### Screening crystals that contain arsenic by band gap

The question for this part of the work was which of 12 crystals that contain arsenic reaches a band gap of 2.460 eV, within 0.050 eV. We answered it with r2SCAN calculations in VASP 6.6.1, one candidate after another.

The table below gives the mean atomic mass of each candidate, which was known before the search began.

| candidate | structure | mean atomic mass (u) |
|---|---|---|
| Al4As2PN | I-4 | 37.84 |
| In3SbAs2 | Cm | 102.68 |
| V4AsPC2 | P-3m1 | 41.71 |
| Ca3Ag3As2P | P-62m | 69.41 |
| LuAl2InAs4 | P4/mmm | 80.43 |
| In5As3N2 | C2 | 82.69 |
| Ga4As3P | R3m | 66.83 |
| Al3InSb2As2 | Pmm2 | 73.64 |
| Na6Mn2AsPC2O14 | Pm | 23.14 |
| Al6Sb3As2P | P3m1 | 59.00 |
| Cu2AgAsS4 | I-4 | 54.77 |
| GaIn3As2P2 | Pmm2 | 78.25 |

Among crystals that contain arsenic, a higher mean atomic mass has generally gone together with a smaller band gap in earlier results, so the search was steered accordingly.

For LuAl2InAs4, the first candidate, the band gap turned out to be 0.000 eV.

Since the value lay below the target, the next candidate was Na6Mn2AsPC2O14, which has a lower mean atomic mass of 23.14 u, and its calculation returned 2.433 eV.

With this result the sought crystal had been found, and no further candidates were examined.